Question: which of 14 crystals that contain indium has a minimum direct gap of 1.60 eV, within 0.05 eV? The minimum direct gap is calculated with optB88-vdW in CP2K 2026.2, one candidate at a time. Lattice parameters and atomic positions come from an earlier relaxation with PBEsol.

Each candidate is listed with its mean atomic mass, which is already known.

| candidate | structure | mean atomic mass (u) |
|---|---|---|
| YGa2InN4 | R3m | 49.9 |
| LuScInN3 | I4mm | 62.8 |
| In2O3 | R-3c | 55.5 |
| Sc3AlIn2N6 | P3m1 | 39.6 |
| InGaZnO4 | R3m | 44.8 |
| YScInN3 | I4mm | 48.5 |
| Ga2InBN4 | Pm | 40.1 |
| LiInO2 | P4_12_12 | 38.4 |
| Sc3In5N8 | Cmm2 | 51.3 |
| YSc2InN4 | R-3m | 43.7 |
| GaInCu2O4 | P-3m1 | 47.0 |
| Al5InAs6 | P31m | 58.3 |
| LiInCl2 | P4/mmm | 48.2 |
| GaInN2 | P3m1 | 53.1 |

The selection uses a trend seen in earlier results for crystals that contain indium: a higher mean atomic mass mostly comes with a smaller minimum direct gap.

1. Run 1: In2O3, minimum direct gap 1.21 eV.
2. This is too low, so a crystal with a lower mean atomic mass is next: Sc3In5N8, with a mean atomic mass of 51.3 u. It gives 0.97 eV.
3. Contrary to the rule, Sc3In5N8 lies further from the target than the previous candidate, so the mean atomic mass does not determine the result alone. Since the result falls short of the target, the search turns to YSc2InN4, whose mean atomic mass is lower, at 43.7 u. Its result is 1.59 eV.

This meets the target within the tolerance, and the search among the crystals ends here.